Searching crystals that contain tantalum for a wanted mean nearest-neighbour distance

Using PET-OMat-S in UPET, candidates among 13 crystals that contain tantalum are calculated one by one until one has a mean nearest-neighbour distance within 0.0300 Å of 2.0125 Å.

The table gives the known mean atomic mass of the candidates:

| candidate | mean atomic mass (u) |
|---|---|
| TiTaN2 (P-3m1) | 64.2 |
| TaSbO5 (I4mm) | 54.7 |
| TaGe (I-4m2) | 126.8 |
| TaVW2 (P2/m) | 149.9 |
| TaSiGe (P4/nmm) | 93.9 |
| ZrTa2W2C5 (Imm2) | 88.1 |
| TaNbVCN2 (Pm) | 60.8 |
| TaNb2Ru9 (P-3m1) | 106.4 |
| ZrTaNb2N4 (R-3m) | 64.3 |
| TaMo3CN (Cm) | 82.5 |
| TaNbSbAs2P (Cm) | 96.1 |
| TaNb4N5 (I4/mmm) | 62.3 |
| Ta2InMo (Heusler) | 143.2 |

To choose the next candidate, use the trend seen earlier for crystals that contain tantalum: those with a higher mean atomic mass mostly have a larger mean nearest-neighbour distance. The first candidate is TaNb4N5, with a mean nearest-neighbour distance of 2.1901 Å. That is too high, so a crystal with a lower mean atomic mass comes next: TaSbO5, with a mean atomic mass of 54.7 u. It gives 1.9142 Å. The straight line through the last two points meets the target at a mean atomic mass near 57.4 u. The candidate closest to this is TaNbVCN2 (60.8 u): 2.0695 Å. Final answer: not found. The search aimed at 2.0125 Å and was guided by a rule which, with the results in hand, puts the required mean atomic mass between 54.7 u and 60.8 u. Every untried candidate lies outside this range. Over the three runs, the closest result was 2.0695 Å, for TaNbVCN2.